We next determine the shear strain ε_xz that gives WSe2 (P6_3/mmc) an energy above the undeformed crystal of 0.8 meV/atom, within 0.2 meV/atom, through a series of PBEsol calculations in the unnamed code. Runs are available at +0.33, +0.67, +1, +1.33, +1.67 and +2 % and at no other settings.

A first run at +0.33 % returns 0.1 meV/atom. The value so far is too low. Since the energy rises as the crystal is deformed further, the next run moved to +1 %, which gave 0.9 meV/atom. That result lies within the tolerance, and no further runs were needed. The search took two runs in total.